To find a crystal with a substitution energy of 2.07 eV (tolerance 0.07 eV) among 10 point defects in crystals that contain gallium, we calculated candidates individually with r2SCAN+D3(BJ) in VASP 6.6.1. For each candidate, the table below lists the distance to the site's neighbours from earlier calculations.

| candidate | crystal structure | defect | mean distance to neighbours (Å) |
|---|---|---|---|
| Ga2SeS | R3m | Cl-doped, cell of 32 atoms | 2.6407 |
| GaInSeS | R3m | N-doped, cell of 32 atoms | 2.1390 |
| GaInTeSe | R3m | Sb-doped, cell of 28 atoms | 2.6106 |
| GaIn3Se4 | P3m1 | Hg-doped, cell of 32 atoms | 2.7057 |
| GaBP2 | R3m | Cd-doped, cell of 28 atoms | 2.3996 |
| Ga4TeSe2S | P3m1 | Ge-doped, cell of 32 atoms | 2.4840 |
| Ga3Se2S | P3m1 | As-doped, cell of 36 atoms | 2.3780 |
| GaSe | P-6m2 | W-doped, cell of 32 atoms | 2.4418 |
| GaS | P6_3/mmc | P-doped, cell of 32 atoms | 2.2858 |
| GaIn3Te2Se2 | P3m1 | Bi-doped, cell of 32 atoms | 2.9048 |

Guided by earlier results for point defects in crystals that contain gallium, candidates were chosen on the basis that a larger distance to the site's neighbours mostly goes with a lower substitution energy among them.

The first candidate, N-doped GaInSeS, gives a substitution energy of 2.85 eV. Being too high, the value calls for a larger distance to the site's neighbours. For P-doped GaS, with 2.2858 Å, the result is 2.07 eV. No other candidates were needed, because this crystal meets the target of 2.07 eV within the tolerance.